### Effect of pressure on the volume per atom of TaNbAl6 (C2/m)

At what pressure does the volume per atom of TaNbAl6 (C2/m) come to 14.841 Å³, within 0.040 Å³? Calculations with PBEsol in VASP 6.6.1 answer this. Values exist only at 0, 2, 4 and 8 GPa, with no intermediate settings.

The first run, at 0 GPa, gives 15.622 Å³. The value so far is too high. Since pressure lowers the volume per atom, the next run uses 2 GPa, which gives 15.401 Å³. By a straight line through the two latest runs, the target lies at about 7.1 GPa, so 8 GPa is next, giving 14.819 Å³. This meets the target within the tolerance and concludes the search.